Selection of crystals that contain rubidium by band gap

Which of 11 crystals that contain rubidium has a band gap of 1.087 eV, within 0.200 eV? The band gap is calculated for one candidate at a time with r2SCAN in GPAW.

The formation energy of each candidate, known from earlier calculations, is listed below.

| candidate | formation energy (eV/atom) |
|---|---|
| RbCl (rock salt) | -2.228 |
| RbICl2 (R-3m) | -1.310 |
| Cs3RbAu7Sn2 (R3m) | -0.417 |
| RbKWCl6 (F-43m) | -1.564 |
| RbS3Br (R3m) | -0.439 |
| Rb2CdSeSO6 (R-3m) | -1.522 |
| Rb4GeO4 (P-1) | -1.758 |
| RbCuS2 (Cmcm) | -0.700 |
| Rb4B4Se5S7 (P1) | -0.795 |
| CsRb3Li2In2Cl12 (R3m) | -1.936 |
| RbInTe2 (I4/mcm) | -0.905 |

Earlier results for crystals that contain rubidium show that those with a higher formation energy mostly have a smaller band gap, which guides the choice of candidates.

Rb4GeO4 is taken first and gives 3.179 eV.

Too high, so the search turns to a higher formation energy, choosing RbInTe2 (-0.905 eV/atom), which gives 1.483 eV.

A straight line through the last two results puts the target at a formation energy of about -0.706 eV/atom. Of those left, RbCuS2 comes nearest (-0.700 eV/atom) and gives 1.093 eV.

The search ends here, as this crystal fulfils the requirement.